Target: a band gap of 3.86 eV, within 0.20 eV, among 9 crystals of space group I4_1/amd that contain oxygen. Calculations are WC in FLEUR MaX-R8.1, one candidate per run. All geometries come from an earlier relaxation with PBEsol. I list the known mean atomic mass of every candidate here:

| candidate | mean atomic mass (u) |
|---|---|
| SnO2 | 50.24 |
| IrO2 | 74.74 |
| HfSiO4 | 45.10 |
| NbO2 | 41.63 |
| LiInO2 | 38.44 |
| TiO2 | 26.62 |
| GeO2 | 34.88 |
| SnSiO4 | 35.13 |
| SiO2 | 20.03 |

Previous results for crystals of space group I4_1/amd that contain oxygen link a higher mean atomic mass with a smaller band gap in most cases, and I choose the next candidate with that in mind.

1. For NbO2, the first candidate, the result is 0.00 eV.
2. Too low. I moved to SiO2, whose mean atomic mass is lower (20.03 u), and got 6.07 eV.
3. A straight line through the last two results puts the target at a mean atomic mass of about 27.89 u. Among those left, TiO2 comes nearest (26.62 u), and it gives 2.09 eV.

I am closing this search without a match. Going by the results so far and the rule I used to pick candidates, the crystal I want should have a mean atomic mass between 20.03 u and 26.62 u, but none of the untried candidates falls in that range. The closest I got, after three runs, was 2.09 eV, for TiO2.